# On the share of Al replaced by Sc required for a prescribed volume per atom of Al2GaBN4 (Aem2)

For Al2GaBN4 (Aem2), the share of Al replaced by Sc is sought at which the volume per atom comes to 9.9 Å³, with a tolerance of 0.1 Å³. The runs are MACE-MPA-0 calculations performed in MACE. The available runs are restricted to 0, 25, 50 and 100 %, and no intermediate settings can be computed.

The search begins at 0 %, where the value is 9.6 Å³.

The search began at an extreme of the available settings. The value obtained there was too low, which leaves only settings on one side. Of these, 50 % is taken next and gives 10.2 Å³.

A straight line through the last two runs reaches the target at about 25 %. The nearest available setting, 25 %, gives 9.9 Å³.

The result is within the tolerance, so the search is complete after three runs.